Looking through crystals of four elements for a given volume per atom

We search 12 crystals of four elements for a volume per atom of 28.326 Å³, within 0.800 Å³, calculating one candidate at a time with r2SCAN in GPAW.

The table gives the mean atomic mass of each candidate, which we know from the start:

| candidate | mean atomic mass (u) |
|---|---|
| Hg4Te2SeS (P-42m) | 146 |
| Ga3AgAs2Te2 (P-4m2) | 90 |
| LaNb2AlO8 (Cm) | 40 |
| Cs2ZrPCl (P-6m2) | 85 |
| ScGeSbTe4 (Cmme) | 107 |
| Cs2NaVCl6 (Fm-3m) | 55 |
| In2CdSnAs4 (I-42m) | 95 |
| Hf2SiGeO8 (Cmm2) | 49 |
| ZnAg2SnS4 (I-42m) | 66 |
| Ge2Sb2Te3S2 (Cm) | 93 |
| TiNbCN (P4/mmm) | 42 |
| LiMgPtSn (F-43m) | 86 |

For crystals of four elements, earlier results tell us something useful: when the mean atomic mass is higher, the volume per atom is mostly larger too. So we let the mean atomic mass steer the search.

We try Hf2SiGeO8 first and find 10.515 Å³. Since we're below the target, we try In2CdSnAs4, with its higher mean atomic mass of 95 u. It gives 28.299 Å³. So this is the crystal we are looking for, and we stop after two runs.